Search over strain along [010] under uniaxial stress for a given volume per atom of RbC8 (Fddd)

For RbC8 (Fddd), we look for the strain along [010] under uniaxial stress at which the volume per atom equals 13.51 Å³ within a tolerance of 0.01 Å³. The answer is found by running PBE calculations in VASP at several settings. Calculations in this data set can be run only at -2.25, -1.5, -0.75 and 0 %, and no intermediate settings are available.

Starting at 0 %, the value obtained is 13.68 Å³.

The result up to here was too high. Given that stretching a crystal usually gives it more volume, the appropriate next setting was −0.75 %, and it gave 13.62 Å³.

A linear estimate from the last two runs places the target near −2.12 %, so the next run is made at the nearest available setting, −2.25 %. It yields 13.50 Å³.

That result lies close enough to the target of 13.51 Å³, and no further runs were needed.

The table below lists every run described above in the order in which it was carried out.

```
strain (%)  volume per atom (Å³)
0                          13.68
−0.75                      13.62
−2.25                      13.50
```